# Looking through crystals of space group R3m for the right mean nearest-neighbour distance

The task is to find which of 13 crystals of space group R3m has a mean nearest-neighbour distance of 2.3491 Å, within 0.0200 Å. We shall calculate the mean nearest-neighbour distance with GFN1-xTB in tblite, taking one candidate after another. The mean atomic mass is already known for all the candidates. It is listed below.

| candidate | mean atomic mass (u) |
|---|---|
| AlB4As4N | 38.4 |
| Ga7Sb2As5 | 79.0 |
| Si7SnC8 | 25.7 |
| Al4Ga3As7 | 60.1 |
| TaSi8SnC10 | 32.2 |
| Al8SbAsP6 | 37.4 |
| SiGe6Sn3 | 82.0 |
| Si6SnC | 37.4 |
| Si4Ge5Sn | 59.4 |
| Si5Sn2C | 48.7 |
| GaIn4As3P2 | 81.6 |
| Si6SnPb | 61.8 |
| Si4Ge4SnC | 53.4 |

Earlier results for crystals of space group R3m show that those with a higher mean atomic mass mostly have a larger mean nearest-neighbour distance. We use this to guide our choice.

First, SiGe6Sn3: the calculation gives 2.5191 Å. The result is above the target, so the next candidate should have a lower mean atomic mass. We choose Si6SnPb, with 61.8 u, and get 2.4832 Å. We are above the target, so we go to Si5Sn2C, whose mean atomic mass is lower at 48.7 u. This gives 2.2639 Å. If we draw a straight line through the last two results, the target falls at a mean atomic mass of roughly 53.8 u. The closest remaining candidate is Si4Ge4SnC (53.4 u), which gives 2.3566 Å. This is within the tolerance, so this crystal is the one we were looking for.